To find which of 10 crystals of three elements has a band gap of 3.0 eV within 0.2 eV, candidates are calculated one at a time with mBJ in VASP. The crystal structures had been relaxed with PBEsol before these calculations.

The candidates and their known mean atomic mass are as follows:

\begin{tabular}{lrr}
\hline
candidate & structure & mean atomic mass (u) \\
\hline
Cs2MnF4 & I4/mmm & 56.68 \\
BiSbTe3 & Cc & 142.71 \\
Zr2SN2 & P-3m1 & 48.50 \\
Li2Sn2O5 & Ccc2 & 36.81 \\
SiSn3O8 & P2 & 42.68 \\
Al3InO6 & R3 & 29.18 \\
Zn4Te3Se & P-4m2 & 90.41 \\
W3MoO12 & P4/mmm & 52.47 \\
Li2PtF6 & P4\_2/mnm & 35.88 \\
ScAlN2 & R3m & 24.99 \\
\hline
\end{tabular}

In earlier results for crystals of three elements, mean atomic mass and band gap have mostly moved in opposite directions, a higher mean atomic mass going with a smaller band gap. This helps decide which candidate to try. The first candidate is Zr2SN2, with a band gap of 1.2 eV. To bring the value up, a crystal with a lower mean atomic mass is chosen: ScAlN2, at 24.99 u. It gives 4.0 eV. Joining the last two results with a straight line points to a mean atomic mass of roughly 33.39 u. Of those left, Li2PtF6, at 35.88 u, is nearest. It gives 4.0 eV. That is too high, so a crystal with a higher mean atomic mass comes next: SiSn3O8, whose mean atomic mass is 42.68 u. It gives 3.1 eV. Since the value is within the tolerance, this crystal is the answer, and no further crystals need to be checked.